Crystals of four elements: selection by minimum direct gap

Question: which of 16 crystals of four elements has a minimum direct gap of 3.49 eV, within 0.10 eV? The minimum direct gap is calculated with r2SCAN+D3(BJ) in the unnamed code, one candidate at a time. Values of the mean nearest-neighbour distance from earlier calculations are given for each candidate in the table below.

```
candidate          mean nearest-neighbour distance (Å)
AlGa4InP6 (R3)                                    2.37
KLaHf2O6 (Fm-3m)                                  2.22
Cu6Hg3As4S12 (R3)                                 2.30
NaHf2HO5 (Cm)                                     1.80
GaInAsP (Cm)                                      2.45
W2Mo2Se3S5 (P3m1)                                 2.44
WMoSeS3 (Pm)                                      2.42
K4CdAsP (R3m)                                     2.93
Sr2HfSnO6 (I4/m)                                  2.16
InSbTeSe2 (R3m)                                   2.83
GaB3AsN3 (Pmm2)                                   1.56
WMoSe3S (Pmn2_1)                                  2.47
WMoTe2Se2 (P3m1)                                  2.60
AlGa2As2P (P3m1)                                  2.40
YScGaN3 (P3m1)                                    2.24
As2TeH4C (P2_1/c)                                 1.60
```

Among crystals of four elements, a larger mean nearest-neighbour distance mostly goes with a smaller minimum direct gap, according to earlier results. The choice of the next candidate follows this trend.

Starting with WMoTe2Se2 gives 1.19 eV. Since the result falls short of the target, the search turns to NaHf2HO5, whose mean nearest-neighbour distance is smaller, at 1.80 Å. Its result is 3.49 eV. This meets the target within the tolerance, and the search among the crystals ends here.